The formation energy of crystals of space group R-3m and the search for a specified value

Among 10 crystals of space group R-3m, one with a formation energy within 0.080 eV/atom of −1.506 eV/atom is sought. Calculations are performed with PBE in CP2K for a single candidate at a time. The candidates and their mean nearest-neighbour distance, as known from earlier calculations, are given in the table below.

| candidate | mean nearest-neighbour distance (Å) |
|---|---|
| Hf5CO4 | 2.2545 |
| NiO | 2.1029 |
| Ta2Nb2WB5 | 2.2810 |
| Zr5SiN8 | 2.0616 |
| Ta2Nb2WGe5 | 2.6099 |
| Nb2AlC | 2.3723 |
| Zr3HfSe8 | 2.6881 |
| K2Al2SO3 | 2.2054 |
| InCd3 | 3.1230 |
| MgSiN2 | 2.0053 |

For crystals of space group R-3m, earlier results indicate that the formation energy is mostly higher where the mean nearest-neighbour distance is larger. This trend is used to choose the next candidate. The search begins with K2Al2SO3, which gives −2.190 eV/atom. Since the result is too low, the search moves to a larger mean nearest-neighbour distance. The candidate Ta2Nb2WGe5, whose mean nearest-neighbour distance is 2.6099 Å, gives 0.187 eV/atom. Drawing a straight line through the two most recent results, one expects the target at a mean nearest-neighbour distance of roughly 2.3218 Å. Among those left, Ta2Nb2WB5 (2.2810 Å) is nearest, and its result is −0.570 eV/atom. As the result exceeds the target, the next candidate should have a smaller mean nearest-neighbour distance. Hf5CO4, at 2.2545 Å, is chosen and yields −1.971 eV/atom. No untried candidate has a mean nearest-neighbour distance between 2.2545 Å and 2.2810 Å, which is the range indicated by the results so far and by the rule guiding the search. The search is therefore closed after four runs. The closest result was −1.971 eV/atom, for Hf5CO4.